Which pressure gives Al6Cu2Rh (C2/m) the wanted volume per atom

We search for the pressure that brings the volume per atom of Al6Cu2Rh (C2/m) to 14.6 Å³, with a tolerance of 0.1 Å³. Each run uses r2SCAN in VASP 6.6.1. The choice of settings is limited to 0, 5, 10 and 15 GPa.

A first run at 0 GPa returns 16.2 Å³. It is known that pressure lowers the volume per atom. The value so far is too high, so the next run uses 5 GPa, with a result of 15.6 Å³.

A straight line through the last two points hits the target at about 13.3 GPa. At 15 GPa, the closest available, we obtain 14.6 Å³. The deviation from the target of 14.6 Å³ is within the tolerance, so no further runs are needed.